Search over biaxial strain in the (0001) plane for a target in-plane stress of MgZnO2 (R-3m)

The target was an in-plane stress of 3.43 GPa, within 0.70 GPa, for MgZnO2 (R-3m), to be reached by choosing the biaxial strain in the (0001) plane. The calculations were done with CHGNet 0.3.0 in the chgnet package. Only -2.4, -1.2, +1.2 and +2.4 % were available as settings for the runs.

At -2.4 %, the first result was -7.48 GPa. At this point the result was too low. It is known that more stretching needs more tensile stress, so the search moved to -1.2 %. This gave -3.49 GPa. From the last two runs, a linear estimate placed the target near +0.9 %. The closest setting that could be used was +1.2 %, where the value was 3.32 GPa. The result matched the target of 3.43 GPa within the tolerance, and no further runs were made.